This search looks for the share of Hf replaced by Zr that gives HfSe2 (CdI2 type) a lattice parameter c of 6.0896 Å, to within 0.0050 Å. Each run is a MACE-MPA-0+D3(BJ) calculation in MACE 0.3.16. Calculations are available only at 0, 25, 50, 75 and 100 %.

At 0 %, the first result is 6.0144 Å. A result that is too low at an extreme setting leaves settings on one side only. The search therefore continued with 50 %. This run gave 6.0640 Å. A linear estimate from the last two runs puts the target near 76 %. The closest setting is 75 %, which gives 6.0909 Å. This is close enough to the target. The search took three runs in all.

A full list of the runs follows. The table keeps the order in which they were made.

```
share replaced (%)   c (Å)
0                   6.0144
50                  6.0640
75                  6.0909
```